## Finding the biaxial strain in the (001) plane that gives Ga2O3 (C2/m) a chosen mean nearest-neighbour distance

Problem: find the biaxial strain in the (001) plane for which the calculated mean nearest-neighbour distance of Ga2O3 (C2/m) lies within 0.001 Å of 1.879 Å. Method: PBEsol, in Quantum ESPRESSO 7.5. Only the following settings are available for runs: -2.4, -1.2, 0, +1.2 and +2.4 %.

The first run, at 0 %, gives 1.868 Å.

At this stage the value is too low. Physics helps with the next step: stretching a crystal usually moves its atoms apart. We therefore choose +1.2 %, which gives 1.874 Å.

Drawing a straight line through the last two results, we expect the target near +2.2 %. We run at +2.4 %, the closest setting available, and obtain 1.879 Å.

That is within the tolerance, and the search is complete.